Calculations with PBEsol in VASP determine the biaxial strain in the (0001) plane at which the mean nearest-neighbour distance of SnPbSeS (R3m) comes to 2.946 Å, within 0.002 Å. Runs are available only at -2, -1, 0, +1 and +2 %.

A first calculation at 0 % yields 2.925 Å. It is known that stretching a crystal usually moves its atoms apart. The value so far being too low, +1 % was chosen next and gave 2.935 Å. By a straight line through the two latest values, the target lies at about +2.1 %. At +2 %, the nearest setting, the result is 2.945 Å. The target of 2.946 Å is met within the tolerance, and the search is complete.